I search for the shear strain between [1-100] and [0001] that brings the band gap of Si3N4 (P31c) to 4.53 eV ± 0.01 eV, calculating with PBE in VASP 6.6.1. Available settings: 0, +1.5, +3 and +4.5 %. Calculations at other settings are not possible.

Run one, at 0 %: 4.66 eV. My first run used the setting at one end of the range, and its result came out too high. That leaves only settings on one side, so I ran +1.5 % next, which gives 4.63 eV.

The value moved the right way but stopped short, so I try +4.5 %, further along. It gives 4.52 eV. That is within the tolerance, so the search ends here.

Table of runs, in order of execution:

```
strain (%)  band gap (eV)
0                    4.66
1.5                  4.63
4.5                  4.52
```